# In-plane stress of BaAg2GeSe3S (Cm) as a function of biaxial strain in the (010) plane

Calculations with PET-MAD-S 1.6 in UPET are used to find the biaxial strain in the (010) plane at which the in-plane stress of BaAg2GeSe3S (Cm) comes to 1.0 GPa, allowing a deviation of 0.1 GPa. Calculations can be performed only at the following settings: -1.5, -0.75, +0.75 and +1.5 %.

At -1.5 %, the starting point, the result is -1.0 GPa.

At this stage the result is too low. It is known that more stretching needs more tensile stress, and the search therefore moves to +0.75 %, where the value is 0.5 GPa.

A linear estimate from the last two results places the target near +1.50 %. The run is therefore made at +1.5 %, the closest setting available, and yields 1.0 GPa.

The deviation from the target is within the tolerance, and the search ends here.

The runs described above are listed below in the order in which they were carried out.

```
strain (%),in-plane stress (GPa)
-1.5,-1.0
0.75,0.5
1.5,1.0
```